Target lattice parameter c for VMo4Si10 (I4/mmm): scan of pressure

The lattice parameter c of VMo4Si10 (I4/mmm) is to reach 38.939 Å within 0.020 Å. The pressure needed is found by calculations with PBEsol in Quantum ESPRESSO 7.5. The available settings are limited to 0, 2.5, 5 and 7.5 GPa.

Run 1 at 0 GPa: 39.061 Å. It is known that pressure usually shortens the lattice parameters. With the value too high, this favours 2.5 GPa, which gives 38.930 Å. The search is complete after two runs, as this result lies within tolerance. Exactly 38.939 Å lies at about 2.33 GPa, interpolated between runs.